## Screening of crystals that contain lead by elastic constant C12

Among 13 crystals that contain lead, one with an elastic constant C12 of 36 GPa, within 4 GPa, was sought. Each candidate was calculated in turn with MACE-MPA-0 in MACE 0.3.16.

Earlier calculations had already given the formation energy of every candidate. These values are listed below.

```
candidate    structure  formation energy (eV/atom)
Zn3PbTe4         Pm-3m                     −0.1568
ZrAl2PbO6       P4/mmm                     −2.6135
ZrTaPb2O6       P4/mmm                     −2.3884
LiPb2IO6         Fm-3m                     −1.1405
AgPbBO4            I-4                     −1.3104
SrTi2PbO6         I4mm                     −2.8841
Hf2SnPb3O9        P3m1                     −2.3410
Ca2SnPbO6       P4/mmm                     −1.9108
La3Pb       Cu3Au type                     −0.3934
Li2SnPb         P4/mmm                     −0.2937
Ba2Zr3PbO9      P4/mmm                     −3.0998
Pb5SeS4           R-3m                     −0.5482
LiOsPb2O6        Fm-3m                     −1.3532
```

The candidates were ordered using earlier results for crystals that contain lead: in those, a higher formation energy mostly meant a lower elastic constant C12.

The calculation for Ca2SnPbO6, taken first, gave 116 GPa.

The value was above the target. A higher formation energy was needed, and Li2SnPb, at −0.2937 eV/atom, gave 14 GPa.

Drawing a straight line through the last two results gave a formation energy of about −0.6425 eV/atom. Pb5SeS4, at −0.5482 eV/atom, was closest among those left and gave 28 GPa.

Being too low, the result pointed to a lower formation energy. AgPbBO4 (−1.3104 eV/atom) was calculated next and gave 84 GPa.

This was too high, so a crystal with a higher formation energy came next: LiPb2IO6, whose formation energy was −1.1405 eV/atom. It gave 71 GPa.

Search stopped after five runs. The results and the guiding rule placed the formation energy of the wanted crystal between −1.1405 eV/atom and −0.5482 eV/atom. No candidate left untried had a formation energy in that interval. Closest result: Pb5SeS4, with 28 GPa.